Matching a wanted change in volume per atom within sulfur-doped crystals

The change in volume per atom should be −0.40 %, within 0.10 %. Candidates: 11 sulfur-doped crystals, calculated in turn with MACE-MPA-0+D3(BJ) in MACE 0.3.16.

Known distances to the site's neighbours of the candidates, from earlier calculations:

```
candidate   crystal structure                     defect  mean distance to neighbours (Å)
Ba2LaNbO6                C2/m  S-doped, cell of 40 atoms                            2.450
SnSe2               CdI2 type  S-doped, cell of 27 atoms                            2.604
Ca2Ga2O5                 Ima2  S-doped, cell of 36 atoms                            2.251
AlGaPN                   P3m1  S-doped, cell of 36 atoms                            2.336
Sb2TeSe2                  R3m  S-doped, cell of 35 atoms                            2.671
SrCl2                fluorite  S-doped, cell of 24 atoms                            2.910
TiSi5N8                    Pm  S-doped, cell of 28 atoms                            2.167
Cd3TeSe2                 P3m1  S-doped, cell of 54 atoms                            2.600
Al3B2P5                  Imm2  S-doped, cell of 30 atoms                            2.362
Bi3SbTe5Se                R3m  S-doped, cell of 40 atoms                            2.787
ZrCl4                    P2/c  S-doped, cell of 30 atoms                            2.463
```

Among sulfur-doped crystals, a larger distance to the site's neighbours has mostly gone with a smaller change in volume per atom in earlier results. The search uses this to pick candidates.

First candidate: S-doped SnSe2, change in volume per atom −0.93 %.

Below target. Next is S-doped Cd3TeSe2, with a smaller distance to the site's neighbours of 2.600 Å: −0.48 %.

That is within the tolerance around the target of −0.40 %, so this crystal is the answer. The search took two runs.